Problem: find the strain along [100] under uniaxial stress for which the density of BiO2 (C2/c) is 9.371 g/cm³, within 0.004 g/cm³. Method: calculations with vdW-DF3-opt2, carried out in Quantum ESPRESSO 7.5. The available settings are -2.4, -1.6, -0.8 and 0 %, and no other values can be run.

At 0 %, the first calculation gives 9.308 g/cm³.
The value so far is too low. Since stretching a crystal usually lowers its density, the next setting to try is -0.8 %, which gives 9.336 g/cm³.
From a straight line through the two latest points, the target should be near -1.80 %. At -1.6 %, the nearest possible setting, we get 9.372 g/cm³.
The search is therefore complete after three runs, with the result within the tolerance.